## Which of the crystals that contain phosphorus has the mean nearest-neighbour distance we are after?

In this example we search 8 crystals that contain phosphorus for one with a mean nearest-neighbour distance of 2.2974 Å, within 0.0200 Å. Each candidate's mean nearest-neighbour distance is calculated in turn with PET-OMAD-S in UPET 0.3.1. We can make use of the mean atomic mass, which is known for every candidate and given in this table.

```
candidate,mean atomic mass (u)
Li2PbAsP (P4mm),65.40
CaP3 (C2/m),33.25
In4SbAsP2 (I-42m),89.74
Ba2PCl (R-3m),85.27
AlGaIn2Sn8P4 (P-6m2),87.50
SrZn2AsP (P4mm),64.86
CdGeP2 (I-42d),61.75
AlBP2 (P3m1),24.93
```

A helpful pattern from earlier results on crystals that contain phosphorus is that a higher mean atomic mass usually comes with a larger mean nearest-neighbour distance. We follow it when choosing.

We begin with Li2PbAsP, which gives a mean nearest-neighbour distance of 2.5910 Å. Since the value is too high, we look for a lower mean atomic mass. CaP3 has 33.25 u, and its result is 2.3631 Å. Too high. Following the rule of thumb, we move to a lower mean atomic mass and try AlBP2 (24.93 u), which gives 2.0809 Å. Here the search finishes, and it has not turned up the crystal we wanted. Based on our results and on the rule used to choose candidates, a mean atomic mass between 24.93 u and 33.25 u would be expected, but none of the candidates still untried has one. Of everything we computed, CaP3's value of 2.3631 Å was the closest.